Goal: a density of 6.327 g/cm³ for CdHgS2 (P3m1), within 0.009 g/cm³, set by biaxial strain in the (0001) plane. All runs are Stillinger-Weber calculations in LAMMPS. Only the following settings are available for runs: -0.75, 0, +0.75 and +1.5 %.

The search begins at 0 %, with a result of 6.266 g/cm³. Stretching a crystal usually lowers its density. As the value is too low, −0.75 % is the next setting to try. It gives 6.329 g/cm³.

The result lies within the tolerance, and no further runs are needed. Between the runs, interpolation gives about −0.726 % for exactly 6.327 g/cm³.